We are looking for a crystal among 8 crystals of space group P3m1 whose density is 5.957 g/cm³ to within 0.060 g/cm³. The density is calculated for one candidate after another, using PBE+D3(BJ) in the unnamed plane-wave code. To guide the search, we can use the mean atomic mass of each candidate, which is already known and given in the table.

\begin{tabular}{lr}
\hline
candidate & mean atomic mass (u) \\
\hline
ZrHfSe2S2 & 82 \\
AlInSeS & 63 \\
TiSn2Se2S4 & 63 \\
Bi2TeSe & 156 \\
GeSeS & 61 \\
PtSnS4 & 74 \\
VAsSe2S2 & 58 \\
Sn2TeSe3 & 100 \\
\hline
\end{tabular}

To choose among the candidates, we relied on a trend seen in earlier results for crystals of space group P3m1: a higher mean atomic mass mostly goes with a higher density.

The calculation for AlInSeS, the first candidate, gives 4.191 g/cm³. This is too low, so we next take a crystal with a higher mean atomic mass: Sn2TeSe3, whose mean atomic mass is 100 u. It gives 6.287 g/cm³. That lies above the target, so we move to ZrHfSe2S2, which has a lower mean atomic mass of 82 u. The calculation gives 5.910 g/cm³. This crystal fulfils the target of 5.957 g/cm³. It is the one we were looking for, found after three runs.